Goal: find among 12 crystals of four elements a crystal whose Debye temperature is 528.2 K, within 20.0 K. Each candidate was calculated separately with MACE-MPA-0 in MACE.

Earlier calculations had given the volume per atom for every candidate, as shown in the following table.

| candidate | structure | volume per atom (Å³) |
|---|---|---|
| ZrHfMoN3 | I4mm | 11.511 |
| Al7Co4CuRh2 | Amm2 | 12.405 |
| Y4GaAgHg2 | R-3m | 24.767 |
| Co2NiPtSi8 | C2/m | 13.864 |
| TaVBe2B2 | P-6m2 | 9.223 |
| Mg4HfSnO8 | C2/m | 12.011 |
| Zn2CdSe2S | P1 | 24.501 |
| MgZr2P3Cl | P4/mmm | 20.365 |
| Mg3Zn2CuO6 | Cm | 12.259 |
| ScAlGa2O6 | R-3 | 10.531 |
| Fe3Ni5Pt3Ir | Pmmm | 12.920 |
| Ni3PtSiGe3 | Pm | 14.148 |

The choice followed earlier results for crystals of four elements, in which a larger volume per atom was mostly accompanied by a lower Debye temperature.

1. For TaVBe2B2, the first candidate, the result was 868.5 K.
2. This was too high, so a crystal with a larger volume per atom came next: MgZr2P3Cl, whose volume per atom is 20.365 Å³. It gave 458.9 K.
3. This was too low, so a crystal with a smaller volume per atom came next: Ni3PtSiGe3, whose volume per atom is 14.148 Å³. It gave 332.8 K.
4. For Ni3PtSiGe3, the value moved away from the target, which showed that the volume per atom was not the only factor. We carried on with the search. Since the result was too low, we chose ScAlGa2O6, with a smaller volume per atom (10.531 Å³). Its result was 654.0 K.
5. Joining the last two results by a straight line gave a volume per atom of about 11.948 Å³. We took Mg4HfSnO8, the nearest remaining candidate at 12.011 Å³, and got 526.5 K.

This crystal met 528.2 K, which ended the search after five runs.